At which biaxial strain in the (0001) plane does the volume per atom of Al2PN (P3m1) reach 15.19 Å³, give or take 0.03 Å³? Calculations with r2SCAN in the unnamed plane-wave code can answer that. Results can be obtained for -0.75, 0, +0.75 and +1.5 % and nothing in between.

At 0 %, the first calculation comes out at 15.00 Å³. The value so far is too low. Since stretching a crystal usually gives it more volume, the next setting to try is +1.5 %, which gives 15.34 Å³. The linear estimate from the last two runs is about +0.84 %. The nearest setting to that is +0.75 %, and the run there gives 15.17 Å³. That is close enough, and the search ends.